# Finding the share of B replaced by N that gives Hf2BO (R-3m) the wanted volume per atom

We seek the share of B replaced by N at which Hf2BO (R-3m) attains a volume per atom of 11.35 Å³ to within 0.06 Å³, determining it through PBEsol calculations in VASP. Only the settings 0, 25, 50, 75 and 100 % are accessible to the calculations, which restricts the comparison to these points.

At 25 %, the initial calculation yields 12.28 Å³. Being too high, the value calls for a second run to find the direction, and at 75 % this yields 11.67 Å³.

Continuing in the same direction, the next run at 100 % returns 11.38 Å³. The result is therefore close enough to the target, and the search concluded after three runs.